Using r2SCAN in the unnamed plane-wave code, we calculate the volume per atom of Al2SbAs (P3m1) at several settings of the share of As replaced by P, looking for the one that gives 25.57 Å³ within 0.07 Å³. Runs are available at 0, 33.3, 66.7 and 100 % and at no other settings.

To begin, we try 0 %. The result is 26.07 Å³.

The value from the first run, made at the end of the range, is too high. The remaining settings all lie on one side, so 33.3 % comes next. It yields 25.61 Å³. We are now close enough to the target of 25.57 Å³, and the search is complete after two runs.